## Search over share of S replaced by Se for a wanted Debye temperature of BaS (rock salt)

The question addressed is which share of S replaced by Se gives BaS (rock salt) a Debye temperature of 250.3 K to within 2.0 K. The answer comes from a series of PBE calculations in GPAW. Calculations are limited to a fixed set of settings, namely 0, 50, 75 and 100 %.

The search begins at 100 %, where the calculation gives 209.1 K. With the starting setting at the edge of what is available and its result below the target, the search can only proceed in one direction. It moves to 75 %, where the calculation returns 217.9 K. The last step moved the value in the right direction but not far enough, so the next run goes further, to 0 %, and gives 249.6 K. This meets the target within the allowed tolerance, and the search ends with three runs in total.